### Screening crystals that contain zirconium by band gap

Among 9 crystals that contain zirconium, which one has a band gap of 1.258 eV (within 0.020 eV)? We compute candidates singly with GLLB-SC in GPAW. The calculations start from structures already relaxed with rev-vdW-DF2.

The table below lists the known mean atomic mass of each candidate.

| candidate | structure | mean atomic mass (u) |
|---|---|---|
| ZrPtS4 | P-3m1 | 69 |
| ZrPtSe2S2 | Pm | 85 |
| ZrSnSe2S2 | P3m1 | 72 |
| PbZrO3 | P4mm | 69 |
| ZrHfSn2Se4S4 | P3m1 | 79 |
| Zr2SeS3 | P3m1 | 60 |
| ZrSn2SeS5 | P3m1 | 63 |
| Zr3Hf2Se3S7 | P3m1 | 73 |
| ZrSeS | P3m1 | 67 |

Among crystals that contain zirconium, a higher mean atomic mass mostly goes with a smaller band gap, according to earlier results. This guides our choice of candidates.

The search begins with ZrPtSe2S2 and obtains 0.663 eV.

The result falls short of the target. Next comes Zr3Hf2Se3S7, whose mean atomic mass is lower at 73 u, and it yields 1.153 eV.

We need a lower mean atomic mass and take ZrSnSe2S2, with 72 u. It returns 1.269 eV.

This meets the target 1.258 eV, so this crystal is the one we look for. The search ends after three runs.